# Matching the in-plane stress of YN (rock salt) to a goal through the biaxial strain in the (110) plane

At what biaxial strain in the (110) plane does the in-plane stress of YN (rock salt) come to -3.60 GPa, within 0.60 GPa? Calculations with HSE06 in VASP 6.6.1 answer this. The available settings are limited to -1.6, -0.8, +0.8 and +1.6 %.

Our first try is at -1.6 %, which gives -6.63 GPa. Our current value is too low, and more stretching needs more tensile stress. The search therefore moves to +0.8 %, which gives 3.08 GPa. From a straight line through the previous two runs, the estimate is about -0.85 %. The next run is at -0.8 %, as near to it as we can get, giving -3.23 GPa. The result falls within the tolerance, so the search is finished after three runs.

All the runs from this section are collected in the following table, in the order in which they were done.

\begin{tabular}{lr}
\hline
strain (\%) & in-plane stress (GPa) \\
\hline
-1.6 & -6.63 \\
0.8 & 3.08 \\
-0.8 & -3.23 \\
\hline
\end{tabular}